Calculations with r2SCAN in GPAW 26.7.0 are used to find a suitable pressure for KAlTeS (Pmm2). The target is a lattice parameter a of 3.89 Å. The tolerance is 0.01 Å. The available settings are limited to 0, 1.5, 3 and 4.5 GPa.

The starting setting is 3 GPa. The calculated value there is 3.79 Å. The current value is too low. It is known that pressure usually shortens the lattice parameters. The search therefore moves to 0 GPa, which gives 3.90 Å. The result is close enough to the target. The search finishes after two runs.